**Selection by electron affinity among sheets that contain selenium**

Among 9 sheets that contain selenium, one with an electron affinity of 4.120 eV, within 0.050 eV, is sought. The electron affinity is calculated for one candidate at a time at the r2SCAN+D3(BJ)-ATM level with the unnamed plane-wave code.

Values of the mean nearest-neighbour distance from earlier calculations are given below for all candidates.

\begin{tabular}{lrr}
\hline
candidate & form & mean nearest-neighbour distance (Å) \\
\hline
W2SeS3 & 2 layers & 2.424 \\
MoSeS & 3 layers & 2.441 \\
Y2Te2Se & parallel, Te over Te & 2.974 \\
GaSe & 3 layers & 2.445 \\
HfTeSe & single layer & 2.742 \\
ZrHf2Se6 & 3 layers & 2.672 \\
WMoSe4 & 2 layers & 2.526 \\
MoTeSe & 3 layers & 2.590 \\
WSeS & 2 layers & 2.447 \\
\hline
\end{tabular}

The choice of candidates is guided by earlier results for sheets that contain selenium, in which those with a larger mean nearest-neighbour distance mostly show a larger electron affinity. The search begins with ZrHf2Se6, for which an electron affinity of 5.084 eV is calculated. The result lies above the target, and the next candidate is therefore W2SeS3, whose mean nearest-neighbour distance is smaller at 2.424 Å. A value of 4.129 eV is obtained. This crystal is therefore the one sought, and the search was ended after two runs.